I look for a maximum zone-centre phonon frequency without LO shift of 229.6 cm⁻¹, within 30.0 cm⁻¹, among 13 crystals of three elements. The calculations are done with r2SCAN in the unnamed code, one crystal at a time. I start from the mean nearest-neighbour distance of the candidates, which is known from earlier calculations:

```
candidate,structure,mean nearest-neighbour distance (Å)
ScTa3O9,Pnma,1.9787
Si5GeN8,R-3m,1.8135
Ti3SiN2,Amm2,2.0957
TaMo3N4,P-6m2,2.1709
In6As5N,P31m,2.4415
LiMgBi,P4/nmm,2.8919
TaAlCu2,P4/mmm,2.5749
Si2GeSn,R3m,2.4502
ZrGeTe,P4/nmm,2.8680
Al6As5P,P3m1,2.4341
Al7Sb3As4,R3m,2.5124
TiWGe,I4mm,2.7194
ThCN,C2/m,1.9922
```

For crystals of three elements, I know from earlier results that the maximum zone-centre phonon frequency without LO shift mostly falls as the mean nearest-neighbour distance rises. Where I need a lower maximum zone-centre phonon frequency without LO shift, I pick a candidate whose mean nearest-neighbour distance is larger.

The first candidate is Ti3SiN2. It gives 675.2 cm⁻¹. Too high, then. I move to In6As5N, whose mean nearest-neighbour distance is larger at 2.4415 Å, and get 483.0 cm⁻¹. Since the value lies above the target, I choose a crystal with a larger mean nearest-neighbour distance. This is TaAlCu2 (2.5749 Å), which gives 299.0 cm⁻¹. A linear estimate from the last two runs gives a mean nearest-neighbour distance of about 2.6252 Å. The closest candidate still available is TiWGe, at 2.7194 Å, and it comes out at 291.5 cm⁻¹. That is too high, so I turn to a crystal with a larger mean nearest-neighbour distance: ZrGeTe, at 2.8680 Å. It gives 241.4 cm⁻¹. That is within the tolerance, so this is the crystal I was looking for.